Adjusting share of Cd replaced by Zn to reach a set Poisson's ratio for CdTe (zinc blende)

The share of Cd replaced by Zn is sought at which CdTe (zinc blende) has a Poisson's ratio of 0.3332 (tolerance 0.0030). Runs are done with PBEsol in VASP 6.6.1. The search is confined to 0, 25, 50, 75 and 100 %, since runs are possible at these settings only.

Run 1 at 0 %: 0.3494. Setting 25 % was chosen next. The first run, at the end of the available range, had given a value above the target, which leaves only settings on one side. The run with 25 % gives 0.3350. This agrees with the target within tolerance, which ends the search.